# Finding the biaxial strain in the (0001) plane that gives Ga3AlAs4 (P3m1) a chosen band gap

Task: find the biaxial strain in the (0001) plane that gives Ga3AlAs4 (P3m1) a band gap of 1.929 eV, within 0.009 eV. The answer comes from PBE0@PBE calculations done in GPAW. The crystal structures were relaxed beforehand with PBEsol. The available settings are 0, +0.5, +1 and +1.5 %, and no others can be run.

At 0 %, the first value is 2.043 eV. The result of the first run, taken at an end of the available settings, is too high. This leaves the settings on one side only. With +1 %, the calculation gives 1.935 eV. This is within the tolerance, and the search ends after two runs.